Using PBE in VASP, we calculate the density of states near the Fermi level of 11 films that contain zirconium one by one until a value of 0.459 states/eV per atom, within 0.030 states/eV per atom, is found.

We begin from the mean nearest-neighbour distance of the candidates, taken from earlier calculations and given in the table that follows.

```
candidate,crystal structure,film,mean nearest-neighbour distance (Å)
ZrTa4C5(010),Immm,6.8 Å,2.184
YZr2Cu3(110),–,"7 Å, Zr at the surface",2.828
ZrHfN(010),Cmmm,11.5 Å,2.227
ZrHfCN(11-20),P3m1,8.0 Å,2.181
ZrTiCoSi2(100),I-4m2,7.6 Å,2.467
ZrTi5N6(100),C2/m,13.0 Å,2.096
Zr10Zn3Au2(100),–,"8 Å, Au at the surface",2.891
Zr2NbN3(10-10),P-3m1,8.4 Å,2.131
ZrHf2CN2(010),Imm2,4.6 Å,2.220
ZrTiSi2Ge2(100),C2,8.8 Å,2.578
ZrNiSi2(100),Pmn2_1,5.8 Å,2.452
```

We know from earlier results that, within films that contain zirconium, a larger mean nearest-neighbour distance usually comes with a higher density of states near the Fermi level, and we let this guide the choice. The first candidate is ZrTiSi2Ge2(100). Its density of states near the Fermi level is 0.514 states/eV per atom. To bring the value down, the next candidate is ZrTiCoSi2(100), with a smaller mean nearest-neighbour distance, namely 2.467 Å. Its result is 0.736 states/eV per atom. Here the rule of thumb fails, since ZrTiCoSi2(100) lies further from the target than before. Other factors besides the mean nearest-neighbour distance play a part, and the search continues. We are above the target, so a crystal with a smaller mean nearest-neighbour distance comes next. For ZrHf2CN2(010), with 2.220 Å, the value is 0.478 states/eV per atom. With this value inside the tolerance, the search is complete after three runs, and this crystal is the one sought.